This search looks for a density of states near the Fermi level of 1.167 states/eV per atom, within 0.020 states/eV per atom, among 13 crystals of space group P4/mmm that contain nitrogen. Each candidate is calculated in turn with LDA in Quantum ESPRESSO. The following table lists the mean nearest-neighbour distance of every candidate from earlier calculations.

```
candidate  mean nearest-neighbour distance (Å)
TiVCN                                   2.0526
TiRuCN                                  2.0522
Ti2CN                                   2.1070
TiNbCN                                  2.1492
TiTaCN                                  2.1486
Mn6NiPtN2                               1.9763
ZrTiN2                                  2.1814
TiNbN2                                  2.1307
VMoN2                                   2.0758
TiAlN2                                  2.0473
RuMoN2                                  2.1117
HfTiCN                                  2.1843
Hf2CN                                   2.2597
```

The choice of candidates follows a trend in earlier results for crystals of space group P4/mmm that contain nitrogen. There, a larger mean nearest-neighbour distance mostly comes with a lower density of states near the Fermi level. We start with ZrTiN2, which gives 0.401 states/eV per atom. The value lies below the target, so we move to a smaller mean nearest-neighbour distance. Mn6NiPtN2 has 1.9763 Å and gives 1.157 states/eV per atom. This lies within the tolerance, so this crystal is the one looked for.